Calculations with PBEsol in SIESTA 5.4.2 are used to search 12 films with (10-10) faces for a surface energy of 0.926 J/m², within 0.090 J/m². One candidate is calculated at a time. For each candidate, the mean nearest-neighbour distance is already known from previous calculations and is listed below.

| candidate | crystal structure | film | mean nearest-neighbour distance (Å) |
|---|---|---|---|
| HfN(10-10) | NiAs type | 10.9 Å | 2.212 |
| GeSn(10-10) | NiAs type | 13.3 Å | 2.832 |
| Al2In(10-10) | CdI2 type | 10.6 Å | 2.838 |
| MgCd2O3(10-10) | P-3m1 | 8.4 Å | 2.131 |
| KMgSb(10-10) | P6_3mc | 8.3 Å | 2.965 |
| CoNiAs2(10-10) | P-3m1 | 9.4 Å | 2.334 |
| InN(10-10) | wurtzite | 9.3 Å | 2.112 |
| ZrN(10-10) | NiAs type | 5.5 Å | 2.194 |
| AlCo2Si2(10-10) | P-3m1 | 10.2 Å | 2.269 |
| Rb2LiRhCl6(10-10) | P-3m1 | 6.0 Å | 2.540 |
| CoPdSn2(10-10) | P-3m1 | 13.6 Å | 2.574 |
| GaAs(10-10) | wurtzite | 13.7 Å | 2.446 |

The selection relies on a trend seen in earlier results for films with (10-10) faces: those with a larger mean nearest-neighbour distance mostly have a lower surface energy. The search begins with KMgSb(10-10). Its surface energy is calculated as 0.400 J/m². The result lies below the target, so GeSn(10-10) is taken next because of its smaller mean nearest-neighbour distance of 2.832 Å. It gives 0.466 J/m². To raise the result, the next crystal has a smaller mean nearest-neighbour distance: CoPdSn2(10-10), at 2.574 Å. Its calculation gives 1.349 J/m². The search is closed without a match. Based on the results obtained and the rule used to guide the search, the desired crystal should have a mean nearest-neighbour distance between 2.574 Å and 2.832 Å, but none of the remaining candidates falls in that range. The closest result was that of CoPdSn2(10-10), at 1.349 J/m².